The aim is to identify the pressure for which the minimum direct gap of Al3Ga5As8 (Cm) equals 2.071 eV to within 0.010 eV. This is addressed by calculations with GPAW 26.7.0 at the TASK level. Structural relaxation was carried out with r2SCAN before the calculations reported here. Runs are possible at 0, 2, 4 and 8 GPa only, and no other settings were considered.

The initial run is performed at 0 GPa and gives 1.895 eV. Since the value at the extreme setting used first was too low, the search was continued on the only remaining side, with 2 GPa. A value of 1.992 eV was obtained. A linear estimate from the last two runs places the target at about 3.6 GPa. The calculation is therefore performed at 4 GPa, the closest available setting, and yields 2.069 eV. This is within the tolerance of the target, 2.071 eV, and the search was ended after three runs.

The runs are summarized below in chronological order.

```
pressure (GPa)  minimum direct gap (eV)
0                                 1.895
2                                 1.992
4                                 2.069
```